For Na2S (antifluorite), the thickness of a film with (110) faces is varied until the band gap is within 0.01 eV of 2.40 eV. The runs use PBE+D3(BJ) in CP2K 2026.2. The calculations use geometries relaxed earlier with LDA. Results can be obtained for 6.8, 11.3, 15.8 and 20.3 Å, and for no setting in between or beyond.

The first run, at 6.8 Å, gives 2.11 eV. Starting from an extreme setting gave a value that is too low. That leaves settings on one side only, and the next run, with 11.3 Å, gives 2.32 eV.

Since the last step fell short of the target, the next setting is 15.8 Å. The result is 2.39 eV. This meets the target within the tolerance. The search ends after three runs.